We calculate the density of 11 crystals of space group R3m one by one with r2SCAN+rVV10 in the unnamed code until one reaches 10.4 g/cm³ within 0.2 g/cm³.

The mean atomic mass of each candidate is already known and appears in the following table.

| candidate | mean atomic mass (u) |
|---|---|
| AlGa3As2P2 | 56.0 |
| ZrTiSnPbO6 | 56.1 |
| GePbAs2 | 107.4 |
| Sc2TeS2 | 56.3 |
| NbSi6C7 | 24.7 |
| In5As3P2 | 86.1 |
| CuAgPdSn | 99.1 |
| Al5As3P2 | 42.2 |
| BN | 12.4 |
| Ga5As3P2 | 63.5 |
| In4SeS3 | 79.3 |

Earlier results for crystals of space group R3m show that those with a higher mean atomic mass mostly have a higher density. This guides the choice of candidates.

We begin with Al5As3P2, which gives 3.2 g/cm³. The result is too low. A higher mean atomic mass points to CuAgPdSn, with 99.1 u, and the calculation gives 10.3 g/cm³. We reach the target with CuAgPdSn, at 10.3 g/cm³, after two runs.